To find which of 15 crystals that contain hafnium reaches a band gap of 3.6 eV to within 0.2 eV, candidates were calculated in turn using HSE06@PBE as implemented in GPAW. The atomic positions and cell shapes had been optimized beforehand with PBE. Each candidate's mean atomic mass, which is known in advance, appears in the following table.

<table>
<tr><th>candidate</th><th>mean atomic mass (u)</th></tr>
<tr><td>Sr2HfPbO6 (Pmm2)</td><td>66</td></tr>
<tr><td>RbYHf2O6 (P4/mmm)</td><td>63</td></tr>
<tr><td>SrHfO3 (Pnma)</td><td>63</td></tr>
<tr><td>Zr3HfS8 (I-42m)</td><td>59</td></tr>
<tr><td>ZrHfSe4 (Pc)</td><td>98</td></tr>
<tr><td>Ba3Zr2HfO9 (P-3m1)</td><td>61</td></tr>
<tr><td>HfGe5N8 (F-43m)</td><td>47</td></tr>
<tr><td>Ba2Hf2N3F3 (P-4m2)</td><td>73</td></tr>
<tr><td>ZrHf3O8 (P4/mmm)</td><td>63</td></tr>
<tr><td>ZrHf2O6 (Immm)</td><td>60</td></tr>
<tr><td>BaHfS3 (P6_3/mmc)</td><td>82</td></tr>
<tr><td>Sr2HfSnO6 (P4/mbm)</td><td>57</td></tr>
<tr><td>ZrHfSi2O8 (C222)</td><td>38</td></tr>
<tr><td>BaSrHf2O6 (Amm2)</td><td>68</td></tr>
<tr><td>HfS2 (I4_1/amd)</td><td>81</td></tr>
</table>

In earlier results for crystals that contain hafnium, the band gap mostly falls as the mean atomic mass rises, and this relation guided which candidate came next.

The initial candidate, ZrHf2O6, has a calculated band gap of 5.4 eV.

Since the value exceeds the target, the next candidate is Ba2Hf2N3F3, whose mean atomic mass is higher at 73 u. Its result is 3.6 eV.

This crystal is therefore the one that was sought, and the search ended there.